Here we look for a crystal among 15 crystals that contain platinum with a density of 8.190 g/cm³, within 0.500 g/cm³, calculating the density with PET-OMat-S in UPET candidate by candidate. For every candidate, the mean atomic mass is known in advance. Here it is:

| candidate | structure | mean atomic mass (u) |
|---|---|---|
| Cs2PtBr6 | Fm-3m | 104.48 |
| Ni2Pt | Immm | 104.16 |
| MnNi9Pt2 | P4/mmm | 81.11 |
| SrPtSi3 | I4mm | 73.39 |
| PtBi2 | P31m | 204.35 |
| Co2PdPtSi4 | Pm | 66.46 |
| LiPdPt3 | R3m | 139.72 |
| NiPt2Re | P4/mmm | 158.77 |
| Mn2Ni9Pt | P4/mmm | 69.43 |
| Li4Pt | Im-3m | 44.57 |
| TiCo2PtSi4 | Pm | 59.14 |
| AlPtPb | Imma | 143.09 |
| Co3Pt2Re3 | P-6m2 | 140.70 |
| Pd5Pt3Si8 | Cm | 83.88 |
| TiAl2Pt | P4/mmm | 74.23 |

Among crystals that contain platinum, a higher mean atomic mass has mostly gone with a higher density in earlier results. That is a useful guide for picking the next candidate.

The first candidate is Pd5Pt3Si8, and its density comes out as 9.174 g/cm³. That is too high, so the next candidate has a lower mean atomic mass: SrPtSi3, with 73.39 u. It gives 6.471 g/cm³. A linear estimate based on the last two results gives a mean atomic mass of about 80.06 u. Since MnNi9Pt2 is nearest among those left, at 81.11 u, it is calculated next and gives 11.372 g/cm³. Too high. Moving to a lower mean atomic mass, the next choice is TiAl2Pt (74.23 u), which yields 7.946 g/cm³. This is the crystal that was being looked for, so the search ends here.